To find where the mean nearest-neighbour distance of Cs2BaZrS4 (P-3m1) equals 2.969 Å within 0.002 Å, we vary the pressure and calculate each setting with PBE in SIESTA. We compute this quantity only at 0, 0.5, 1 and 2 GPa.

We start at 1 GPa and obtain 2.986 Å. Because pressure usually brings the atoms closer together and the present value is too high, we choose 2 GPa as the next setting. It gives 2.970 Å. The result meets the tolerance, and no further runs are needed.